This search goes through 10 crystals that contain phosphorus looking for a band gap of 1.14 eV within 0.06 eV. The band gap of each candidate comes from a separate PBE+D3(BJ) calculation in Quantum ESPRESSO. The structures used here were relaxed beforehand with PBE.

For every candidate the mean atomic mass is known in advance, as shown here.

| candidate | structure | mean atomic mass (u) |
|---|---|---|
| AgPS3 | C2/m | 47.0 |
| AlP | zinc blende | 29.0 |
| K4SbP2 | Cmcm | 48.6 |
| GaAlP2 | R3m | 39.7 |
| AlGaPN | P3m1 | 35.4 |
| AgPTe3 | C2/m | 104.3 |
| Bi3SbPClO4 | Cm | 87.9 |
| Al2Ga3As3P2 | R3m | 55.0 |
| In4Sb3P | P-43m | 106.9 |
| Al5InAs2P4 | Cm | 43.6 |

Previous results for crystals that contain phosphorus show band gap mostly decreasing as mean atomic mass increases, so the candidates are chosen with that in mind. The first candidate is GaAlP2, and its band gap comes out at 1.62 eV. We need to come down, so we try Al2Ga3As3P2, whose mean atomic mass of 55.0 u is higher. The calculation gives 0.91 eV. Going by a straight line through the last two points, the target should sit at a mean atomic mass of about 50.0 u. The best match still available is K4SbP2, with 48.6 u. Its result is 0.00 eV. The rule of thumb did not hold for K4SbP2, whose result moved away from the target. So mean atomic mass alone does not decide it. Since we fell short, the next choice is Al5InAs2P4, with a lower mean atomic mass of 43.6 u. Its result is 1.12 eV. Since the value is within the tolerance, this is the crystal the search was meant to find.